Search over the biaxial strain in the (001) plane for MnFe3Co2Ni2 (Fmmm), target density 7.94 g/cm³, tolerance 0.01 g/cm³. Method PBE, program GPAW. Only the following settings are open for runs: -1, 0, +1 and +2 %.

First run at 0 %: 8.10 g/cm³.

The value is too high. Stretching a crystal usually lowers its density, so the search moves to +2 %, which gives 7.94 g/cm³.

The target was 7.94 g/cm³, and this result is within tolerance. Done.